### W2Mo2Si7Ge (P4mm) and biaxial strain in the (001) plane: a step-by-step search for a wanted strain normal to the plane

In this example we want to find the biaxial strain in the (001) plane at which the strain normal to the plane of W2Mo2Si7Ge (P4mm) comes to −0.54 %, within 0.10 %. We answer this with calculations using PET-OMat-S in UPET. Only -2.4, -1.2, +1.2 and +2.4 % are available as settings for the runs, and any answer must be chosen from among them.

To get started, we calculate at −2.4 % and obtain 1.26 %.
Since the result so far is too high and since a crystal that is stretched in a plane usually gets thinner across it, the sensible next step is +1.2 %. Running it gives −0.50 %.
The result lies within the tolerance, which means the search is finished. Reaching −0.54 % took two runs.